Which of 11 crystals that contain gallium has an effective electron mass of 0.05 mₑ, within 0.01 mₑ? The effective electron mass is calculated with TPSS in VASP 6.6.1, one candidate at a time.

Known band gap of the candidates, from earlier calculations:

\begin{tabular}{lr}
\hline
candidate & band gap (eV) \\
\hline
AlGaIn4As3P3 (Cm) & 0.35 \\
Ga3B2N5 (I-4m2) & 2.74 \\
ScGaN2 (R-3m) & 1.47 \\
GaInS3 (Cc) & 1.58 \\
Ga5As4P (Cm) & 0.69 \\
Ga3InN4 (P3m1) & 0.52 \\
Ga3InP4 (P3m1) & 0.94 \\
ScGaO3 (R32) & 3.89 \\
AlGa2As2P (I-4m2) & 1.38 \\
Sc2GaInO6 (R3) & 3.26 \\
Ga3InO6 (Cm) & 1.69 \\
\hline
\end{tabular}

Earlier results for crystals that contain gallium show that those with a larger band gap mostly have a larger effective electron mass. This trend guides the choice of candidates, and it applies only to crystals that contain gallium.

A first calculation for GaInS3 yields 0.27 mₑ. Above target, so a smaller band gap is needed. AlGaIn4As3P3, at 0.35 eV, gives 0.04 mₑ. The value lies within the tolerance, so this crystal is the answer to the search.